We search for the biaxial strain in the (001) plane that brings the mean nearest-neighbour distance of TiSiO4 (Cmmm) to 1.8223 Å ± 0.0020 Å. All runs use PBE in VASP 6.6.1. Calculations can be done at -2, -1, 0, +1 and +2 % only.

A first calculation at 0 % yields 1.8403 Å. So far the value is too high. We know that stretching a crystal usually moves its atoms apart. The search therefore moves to -1 % and obtains 1.8311 Å.

From a straight line through the last two points, the target lies at about -2.0 %. The run at -2 % gives 1.8214 Å. The target is met within the tolerance, and the search is complete.